**Finding the biaxial strain in the (001) plane that gives Ti2NbWO8 (Cm) the wanted mean nearest-neighbour distance**

Let's find which biaxial strain in the (001) plane brings the mean nearest-neighbour distance of Ti2NbWO8 (Cm) to 1.895 Å, within 0.001 Å. The calculations use PBEsol in the unnamed plane-wave code. We can only run the calculation at a fixed set of settings, namely -0.5, 0, +0.5 and +1 %.

We start at 0 % and get 1.890 Å.

The value so far is too low. We know that stretching a crystal usually moves its atoms apart, so the next setting should lie on the side that corrects this. That points to +0.5 %, which gives 1.895 Å. This result is within the tolerance, which ends the search.